The task is to find, among 9 crystals of space group R3m, a crystal with a maximum zone-centre phonon frequency without LO shift of 818.72 cm⁻¹, to within 20.00 cm⁻¹. Each candidate is calculated separately with PBEsol+D3 in SIESTA 5.4.2.

For each candidate the bulk modulus is already known from previous calculations, as shown below.

```
candidate,bulk modulus (GPa)
MgGaInSe4,50
ZnSiN2,189
SiSnC2,167
AlTlAsP,65
MgZnSe2,59
In2TeSe,32
ZnCdSe2,63
Ga2TeSe,34
Al2TeSe,32
```

Earlier results for crystals of space group R3m show that those with a higher bulk modulus mostly have a higher maximum zone-centre phonon frequency without LO shift. This guides the choice of the next candidate. Starting with AlTlAsP, we get 423.27 cm⁻¹. This is too low, so the next candidate has a higher bulk modulus: SiSnC2, with 167 GPa. It gives 821.69 cm⁻¹. This is the crystal the search was looking for.